Here we have 11 crystals that contain chlorine. We want one whose band gap is 6.03 eV, give or take 0.10 eV. The runs use HSE06 in the unnamed code, one candidate at a time.

Each candidate's mean atomic mass is known in advance. It is listed below.

```
candidate,mean atomic mass (u)
LiCl (rock salt),21.2
CsPbCl3 (cubic perovskite),89.3
RbCl (Pm-3m),60.5
KCl (P6_3/mmc),37.3
CdCl2 (R-3m),61.1
CsHgCl3 (cubic perovskite),88.0
NaCl (zinc blende),29.2
BaHCl (P4/nmm),57.9
K2PdCl4 (P4/mmm),46.6
RbCl (rock salt),60.5
CsCl (rock salt),84.2
```

For crystals that contain chlorine, earlier results link mean atomic mass and band gap. Where the mean atomic mass is higher, the band gap is mostly smaller. This helps us pick candidates.

1. First we calculate LiCl. Its band gap is 7.72 eV.
2. This is too high. So we pick a crystal with a higher mean atomic mass: KCl, with 37.3 u. It gives 6.02 eV.

The result is close enough to 6.03 eV, and the search stops here.